For AlAsO4 (P3_121), we seek the share of As replaced by P at which the mean nearest-neighbour distance equals 1.61 Å within 0.01 Å, using PBEsol calculations in Quantum ESPRESSO. For reference, the available settings are 0, 33.3, 66.7 and 100 %, and no others.

The search starts at 100 %, with a result of 1.57 Å. Since the first run already used the outermost setting and fell short, only one side of the range is left to try. With 33.3 %, the value comes out at 1.67 Å. A linear estimate from the last two runs puts the target near 73 %. The closest setting that can be used is 66.7 %, and it gives 1.62 Å. This falls within the tolerance, so the search is complete.